The task is to find, among 10 films with (010) faces, a crystal whose electron affinity is 1.26 eV, allowing a deviation of 0.10 eV. We calculate the candidates one after another with PBEsol in Quantum ESPRESSO.

For each candidate, the band gap is known from earlier calculations and is shown below.

```
candidate          crystal structure                   film  band gap (eV)
AlIn5As6(010)                     Cm                 19.2 Å            0.5
KCSN(010)                       Pbcm                  9.9 Å            4.2
Al2SiGeO7(010)                    Cm                 11.8 Å            2.9
Ga4Sb2AsP(010)                    Cm                 10.3 Å            0.6
Sc3AlN4(010)                    C2/m                  6.2 Å            1.0
La2MgTiO6(010)                P2_1/c                  5.6 Å            3.3
CdHg2Te3(010)                   Imm2                 20.7 Å            0.3
CaF2(010)                          –  7 Å, F at the surface            6.6
Ga3AlN4(010)                      Cm                  4.7 Å            1.5
Sn2Pb3Te3Se2(010)               Imm2                  6.3 Å            0.7
```

To choose among the candidates, we can draw on earlier results for films with (010) faces. In these, crystals with a larger band gap mostly have a smaller electron affinity.

To begin with, we calculate AlIn5As6(010) and find an electron affinity of 4.39 eV.

The result lies above the target. We therefore turn to CaF2(010), which has a larger band gap of 6.6 eV, and obtain 1.24 eV.

This is the crystal we were looking for, and the search ends here after two runs.